# Adjustment of share of Se replaced by Te to obtain a prescribed formation energy for ZrTiSe4 (single layer)

The target is a formation energy of −0.88 eV/atom for ZrTiSe4 (single layer), with an accepted deviation of 0.02 eV/atom. The required share of Se replaced by Te is found from a series of PBE calculations in VASP. Runs are restricted to the settings 0, 25, 50, 75 and 100 %.

A first calculation at 100 % yields −0.77 eV/atom. The first run was made at the extreme setting of the range, and the value obtained there was too high. Only settings on one side remain, so 50 % is run next. It gives −0.98 eV/atom. From a linear estimate based on the last two results, the target is expected near 74 %. The closest setting that can be used is 75 %, where −0.88 eV/atom is obtained. This result is accepted as within the tolerance, and the search is concluded.

A complete record of the runs is given in the following table, ordered as they were performed.

| share replaced (%) | formation energy (eV/atom) |
|---|---|
| 100 | −0.77 |
| 50 | −0.98 |
| 75 | −0.88 |